The question was at which share of S replaced by P NbMo3S8 (Pmm2) would have a lattice parameter b of 11.92 Å, to within 0.01 Å. Calculations with PBE+D3(BJ) in the unnamed plane-wave code were used to answer it. Calculations could be done only for the settings 0, 3.12, 6.25 and 12.5 %, and no values between or beyond these were available.

At 6.25 %, the first calculation gave 11.76 Å.

The value was below the target. Since one run could not show the direction, a second run was made at 0 %, which gave 11.92 Å. Since this lay within the tolerance, no further runs were needed, and two runs had been made in total.